For BeO (zinc blende), the strain normal to the plane is to be brought to -0.21 %, within 0.05 %, by varying the biaxial strain in the (111) plane. Calculations with WC in Quantum ESPRESSO supply the values. Results can be obtained at -1.6, -0.8, +0.8 and +1.6 %, but not at intermediate settings.

The search begins at +1.6 %, which gives -0.48 %. The value so far is too low. Since a crystal that is stretched in a plane usually gets thinner across it, the next setting is -0.8 %. It gives 0.24 %.

The last two runs, joined by a straight line, meet the target near +0.70 %. Of the available settings, +0.8 % is closest. It gives -0.24 %. This meets the tolerance. The search is complete.

The following table summarises each run in turn, from first to last.

| strain (%) | normal strain (%) |
|---|---|
| 1.6 | -0.48 |
| -0.8 | 0.24 |
| 0.8 | -0.24 |